Finding the biaxial strain in the (111) plane at which BP (zinc blende) reaches a target mean nearest-neighbour distance

At which biaxial strain in the (111) plane does the mean nearest-neighbour distance of BP (zinc blende) come to 1.913 Å, within 0.004 Å? This was determined from PBEsol+D3(BJ) calculations in VASP. Only the settings -4.5, -3, -1.5 and 0 % are accessible in the present set of runs.

A first calculation at −3 % results in 1.901 Å.

At this stage the result was too low. It is known that stretching a crystal usually moves its atoms apart, so −1.5 % was chosen next, giving 1.922 Å. Between the adjacent settings −3 % and −1.5 % the result passes through the target of 1.913 Å, yet neither falls within the tolerance. −1.5 % gives the nearest value, 1.922 Å. Interpolating linearly, the target would be met at about −2.1 %.